Using the unnamed code with PBEsol, a series of runs is made to locate the pressure at which the maximum zone-centre phonon frequency without LO shift of Al3InAs4 (P-43m) matches 368.9 cm⁻¹ to within 2.0 cm⁻¹. Runs may be carried out at 0, 1.5, 3 and 6 GPa, and at no other settings.

At 0 GPa, the starting point, the result is 360.1 cm⁻¹. Next is 1.5 GPa, which gives 368.4 cm⁻¹. It was chosen because the first run, at an extreme of the range, gave a value below the target, so only one side of the range was left to search. The result is within tolerance, which concludes the search.